Search among crystals of space group P4/mmm that contain cobalt for a crystal with a prescribed density of states near the Fermi level

The aim was to identify, among 10 crystals of space group P4/mmm that contain cobalt, a crystal whose density of states near the Fermi level equals 1.02 states/eV per atom to within 0.02 states/eV per atom. Calculations at the r2SCAN level were run with Quantum ESPRESSO 7.5 for one candidate at a time. The calculations were based on structures relaxed in advance with PBEsol. For all candidates, the mean atomic mass was known beforehand. The values are given below.

| candidate | mean atomic mass (u) |
|---|---|
| Fe2CoNi | 57 |
| CoNiSi4 | 38 |
| TaNbCo6 | 78 |
| Fe2CoRh | 68 |
| Co2NiPt | 93 |
| Hf2VCo | 117 |
| CoPd | 83 |
| Al2CoAg | 55 |
| Fe5Co4Pd | 62 |
| Fe6CoPt | 74 |

Since, for crystals of space group P4/mmm that contain cobalt, a higher mean atomic mass has mostly been accompanied by a higher density of states near the Fermi level in earlier results, candidates are chosen with this in view.

A first calculation for Fe5Co4Pd gave 0.31 states/eV per atom. The value falls short of the target. Accordingly, Hf2VCo, whose mean atomic mass is higher at 117 u, was calculated next and yielded 1.02 states/eV per atom. This crystal meets the tolerance and is recorded as the result of the search, which required two runs.